### Biaxial strain in the (0001) plane needed for the target strain normal to the plane of TaNb3Co8 (R3m)

This report tracks a search for the biaxial strain in the (0001) plane that brings the strain normal to the plane of TaNb3Co8 (R3m) to -1.2 % within 0.1 %, using PET-OMat-S in UPET 0.3.1. Only the settings -2, -1, +1 and +2 % are available for runs.

The first run, at +1 %, gives -0.6 %.

It is known that a crystal that is stretched in a plane usually gets thinner across it. With the value too high, the next setting is +2 %, and it gives -1.2 %. This is within tolerance of the target, so the search ends.